Objective: find the share of Mg replaced by Al at which the maximum zone-centre vibration frequency of Mg (hcp) reaches 316.68 cm⁻¹ within 3.00 cm⁻¹. Each run is a PBEsol calculation in VASP 6.6.1. Runs are available only at the following settings: 0, 25, 50 and 75 %.

Run 1, at 50 %: 307.45 cm⁻¹. This is below the target. One run does not show in which direction to move, so a second run is made at 0 %. It gives 254.57 cm⁻¹. Direction wrong. Next run on the opposite side, at 75 %: 315.04 cm⁻¹. The tolerance is met. No further runs are made.

The table records each run in the sequence in which it was performed.

```json
[
  {"share replaced (%)": 50, "max. vibration at Γ (cm⁻¹)": 307.45},
  {"share replaced (%)": 0, "max. vibration at Γ (cm⁻¹)": 254.57},
  {"share replaced (%)": 75, "max. vibration at Γ (cm⁻¹)": 315.04}
]
```